For Cd2TeSe (Cm), the biaxial strain in the (001) plane is sought at which the volume per atom comes to 30.2 Å³ (within 0.1 Å³). The runs use bond-order in LAMMPS 22 Jul 2025. Only the settings -2, -1, 0, +1 and +2 % are available for runs.

At 0 % the first run gives 30.6 Å³. The result so far is too high. As stretching a crystal usually gives it more volume, the search moves to -1 %, which yields 30.2 Å³. This matches the target of 30.2 Å³ within the tolerance, so the search ends after two runs.